The aim is to find the biaxial strain in the (0001) plane that brings the volume per atom of AlAsO4 (P3_121) to 14.555 Å³, within 0.050 Å³. Each run is a PBEsol calculation in VASP. For reference, the available settings are 0, +1.5, +3 and +4.5 %, and no others.

A first run is made at 0 %. The result is 13.892 Å³.

The value so far is too low. Since stretching a crystal usually gives it more volume, the next run moves to +1.5 %, which gives 14.234 Å³.

From the last two runs, a linear estimate gives roughly +2.9 %. The next run is at +3 %, the nearest available setting, with a result of 14.569 Å³.

The value is now close enough to 14.555 Å³, and the search ends after three runs.

Below, the runs described in this text are set out in the order they were done.

| strain (%) | volume per atom (Å³) |
|---|---|
| 0 | 13.892 |
| 1.5 | 14.234 |
| 3 | 14.569 |